Which of these 12 films that contain phosphorus has a work function of 2.495 eV, to within 0.100 eV? We work through them one at a time with PBEsol in GPAW 26.7.0. Earlier calculations give the mean nearest-neighbour distance for each candidate, as listed below.

| candidate | crystal structure | film | mean nearest-neighbour distance (Å) |
|---|---|---|---|
| MoP4(001) | C2/c | 5.4 Å | 2.2132 |
| MoP(11-20) | WC type | 6.4 Å | 2.3933 |
| MoP2(010) | Cmc2_1 | 5.6 Å | 2.2828 |
| CsMnP(100) | P4/nmm | 7.6 Å | 2.6230 |
| WP(110) | I4_1md | 6.8 Å | 2.3552 |
| Li2AuP(0001) | P6_3/mmc | 7.7 Å | 2.5093 |
| TaNbAsP(010) | Cm | 5.1 Å | 2.4702 |
| Ba2P(10-11) | R-3m | 7.8 Å | 3.0389 |
| TiP(11-20) | P6_3/mmc | 8.6 Å | 2.3781 |
| Mn2AsP(010) | Pmc2_1 | 17.7 Å | 2.2765 |
| PtP2(001) | Pa-3 | 8.6 Å | 2.2396 |
| CoP(100) | – | 8 Å, P at the surface | 2.1838 |

Among films that contain phosphorus, a larger mean nearest-neighbour distance mostly goes with a smaller work function, according to earlier results. This tells us where to look first.

We begin with MoP(11-20) and obtain 4.613 eV. That is too high, so next we take a crystal with a larger mean nearest-neighbour distance: CsMnP(100), whose mean nearest-neighbour distance is 2.6230 Å. It gives 2.474 eV. That is within the tolerance, so this is the crystal we were looking for.